Using r2SCAN in the unnamed plane-wave code, the bulk modulus was calculated for one candidate at a time, to find which of 10 crystals that contain lanthanum reaches 172.74 GPa, within 5.00 GPa.

The table lists the formation energy of the candidates, as obtained in earlier calculations.

| candidate | structure | formation energy (eV/atom) |
|---|---|---|
| ThLaAg4 | P6/mmm | −0.2078 |
| LaMg7 | P4/mmm | −0.0382 |
| La2YH6F3 | R-3m | −1.8170 |
| La2O3 | P-3m1 | −3.6855 |
| LaGaRu | P4/nmm | −0.6065 |
| La4ZrHf3O14 | R-3m | −3.8380 |
| CaLa2MnO6 | R-3 | −3.1810 |
| LaTaO4 | P2/c | −3.5187 |
| La2MnZnO6 | R-3 | −2.9017 |
| La3YN | Pm-3m | −0.5635 |

For crystals that contain lanthanum, previous calculations suggest a simple rule: where the formation energy is higher, the bulk modulus is mostly lower. The next candidate is picked accordingly.

Starting with La2YH6F3, the calculated bulk modulus is 62.29 GPa. The value falls short, which points to a crystal with a lower formation energy. Next is La4ZrHf3O14 (−3.8380 eV/atom), giving 174.01 GPa. That matches the target of 172.74 GPa, and the search ends with this crystal.